I want the mean nearest-neighbour distance of GaSb (P4/mmm) to come to 3.0910 Å, within 0.0070 Å, and I search for the pressure that achieves this with PET-OMAD-S calculations in UPET. For this exercise, runs are possible at 0, 1.5, 3 and 6 GPa only.

Starting at 0 GPa, I obtain 3.1701 Å. The value so far is too high. Since pressure usually brings the atoms closer together, I know which side to search on, and I try 1.5 GPa next. It gives 3.1266 Å. According to a linear estimate from the last two runs, about 2.7 GPa should hit the target. The nearest available choice is 3 GPa. It yields 3.0874 Å. This meets the target of 3.0910 Å within the tolerance, and the search stops.